For TiTa (Cmmm) I look for the strain along [100] under uniaxial stress at which the density of states near the Fermi level comes to 1.64 states/eV per atom, within 0.01 states/eV per atom, using rSCAN calculations in Quantum ESPRESSO. For the structures I relied on a prior relaxation with PBE, a separate method from the one behind these numbers. I can only run the calculation at -2.4, -1.2, 0, +1.2 and +2.4 %, so I will restrict the search to these settings.

My first calculation is at 0 %. It gives 1.68 states/eV per atom.

The result lies above the target, and a second run is needed to find the direction. At −1.2 % it comes out at 1.66 states/eV per atom.

Drawing a straight line through the last two results, I expect the target near −2.4 %. I take the closest available setting, −2.4 %, and get 1.64 states/eV per atom.

This is close enough to the target of 1.64 states/eV per atom, and the search ends after three runs.